The question is what biaxial strain in the (110) plane brings the mean nearest-neighbour distance of GaN (zinc blende) to 1.9775 Å, give or take 0.0008 Å. It is settled by rev-vdW-DF2 calculations in CP2K 2026.2. Calculations are limited to 0, +1, +2 and +3 %.

At 0 %, the first calculation gives 1.9718 Å. +1 % is tried next because the value so far is too low and stretching a crystal usually moves its atoms apart. The result is 1.9770 Å. The result is within the tolerance. The search is complete after two runs.